### Finding the right pressure for a chosen minimum direct gap in Ca2OF2 (Cmmm)

The goal is a minimum direct gap of 7.08 eV for Ca2OF2 (Cmmm), give or take 0.01 eV. The question is what pressure gets there. We use GLLB-SC calculations in GPAW to find out. Before these calculations, the structures had been relaxed with r2SCAN. Runs were possible at a fixed set of settings only. These were 0, 1.5, 3 and 4.5 GPa.

A first calculation at 0 GPa gives 7.02 eV. A value that is too low at an end of the range leaves just one direction to go. So the search moves to 3 GPa. This run gives 7.11 eV.

Fitting a straight line to the last two runs gives about 2.0 GPa. So the next run is at 1.5 GPa. It gives 7.08 eV. The target is reached, and the search ends after three runs.